Matching an electron affinity within films that contain nitrogen

The goal is to find, among 13 films that contain nitrogen, one with an electron affinity of 4.26 eV ± 0.09 eV. Each candidate is calculated with PBE+D3(BJ) in GPAW 26.7.0. The geometries used here were relaxed with PBE in a separate step. Previous calculations provide the band gap of every candidate, as listed below.

```
candidate          crystal structure                    film  band gap (eV)
B2AsN(010)                      C2/m                   5.3 Å          0.296
Al3AsN2(100)                    Imm2                   9.9 Å          1.332
GaInAsN(11-20)                   R3m                   5.6 Å          0.167
Li4IN(11-20)                    R-3m                   3.9 Å          1.982
AlGaAsN(11-20)                  P3m1                   5.4 Å          0.482
Ga2AsN(11-20)                   P3m1                   5.4 Å          0.520
ZnSiN2(100)                   Pna2_1                   7.9 Å          2.007
Al5B5Sb2N8(11-20)                  –  7 Å, Sb at the surface          1.073
InN(110)                 zinc blende                  10.7 Å          0.429
Al5B5P2N8(11-20)                   –   7 Å, P at the surface          1.708
Ge2N2O(010)                   Cmc2_1                   5.8 Å          1.614
AlBN2(11-20)                       –   7 Å, N at the surface          2.459
Al2PN(11-20)                    P3m1                   7.0 Å          1.532
```

The choice of candidate follows a trend seen in earlier results for films that contain nitrogen: a larger band gap mostly comes with a smaller electron affinity.

Starting with B2AsN(010), we obtain an electron affinity of 4.79 eV. Above the target, so the search turns to a larger band gap. AlGaAsN(11-20), at 0.482 eV, yields 4.63 eV. A linear estimate from the last two results points to a band gap near 0.912 eV. The closest remaining candidate is Al5B5Sb2N8(11-20), at 1.073 eV, with a result of 3.87 eV. A straight line through the last two results puts the target at a band gap of about 0.770 eV. Of the remaining candidates, Ga2AsN(11-20) comes nearest (0.520 eV) and gives 4.50 eV. No untried candidate has a band gap between 0.520 eV and 1.073 eV, which is where the results and the search rule place the wanted crystal. The search therefore stops after four runs. Of all results, the one for Ga2AsN(11-20) came closest, at 4.50 eV.